Which pressure gives K2SrNiN6O12 (Fm-3) a band gap of 1.095 eV, within 0.020 eV, is determined here by calculations with PBEsol in GPAW. Runs could be performed at 0, 1.5, 3 and 4.5 GPa and at no other settings.

The search begins at 4.5 GPa, which gives 0.792 eV. With the first run placed at the extreme end of the range and its result too low, the search could only move in one direction. 1.5 GPa was therefore tried next, giving 0.995 eV. A straight line through the last two runs reaches the target at about 0.0 GPa. The nearest available setting is 0 GPa, which gives 1.101 eV. The result falls within the tolerance, which concluded the search.